### Searching crystals that contain oxygen for a target minimum direct gap

For 11 crystals that contain oxygen, vdW-DF-cx calculations in SIESTA determine the minimum direct gap one crystal at a time until one matches 0.875 eV within 0.100 eV. The following table lists the formation energy for each candidate, taken from earlier calculations.

```
candidate  structure  formation energy (eV/atom)
InBiSO2         I4mm                       -1.05
La2ScAlO6        R-3                       -3.78
NbCuSe2O7       Cmcm                       -1.21
ZnGeO2        P4/nmm                       -1.17
BaSrHf2O6       Amm2                       -3.75
Li2HfWO6          R3                       -2.78
Li2ZrWO6          R3                       -2.76
MgPbO2          P4mm                       -1.75
ZrGeO4         P-4m2                       -2.49
ZrTiPb2O6       Pmm2                       -2.64
LuYO3            R32                       -3.77
```

This trend holds for crystals that contain oxygen in earlier results: as the formation energy gets higher, the minimum direct gap mostly gets smaller. It guides which candidate comes next.

1. MgPbO2 comes first and gives a minimum direct gap of 2.170 eV.
2. The result exceeds the target. We pick InBiSO2, with a higher formation energy of -1.05 eV/atom, and obtain 0.927 eV.

That matches the target of 0.875 eV within the tolerance, and the search ends after two runs.